Search over biaxial strain in the (001) plane for a chosen volume per atom of Al2CuRh (P4/mmm)

I want to know at which biaxial strain in the (001) plane the volume per atom of Al2CuRh (P4/mmm) reaches 13.146 Å³, within 0.020 Å³. I answer this with PBEsol calculations in VASP. The available runs cover -2, -1, 0, +1 and +2 % and nothing in between.

I start at 0 % and get 13.053 Å³. At this point the value was too low, and it is known that stretching a crystal usually gives it more volume. Following that, I tried +1 %, which gave 13.138 Å³. That is within the tolerance, so I ended the search here after two runs.